### Volume per atom of Al3AsP2 (P3m1) as a function of biaxial strain in the (10-10) plane

The task for Al3AsP2 (P3m1) is to find the biaxial strain in the (10-10) plane that brings its volume per atom to 21.863 Å³, within 0.030 Å³, using GFN1-xTB calculations in tblite. Available settings for the runs: 0, +0.75, +1.5 and +2.25 %, and no others.

At 0 %, the first calculation returns 21.456 Å³. Because stretching a crystal usually gives it more volume, a value that is too low means stepping toward +1.5 %. Result: 21.868 Å³.

That is within tolerance, so the search stops here. Exactly 21.863 Å³ would correspond to about +1.482 %, interpolated between runs.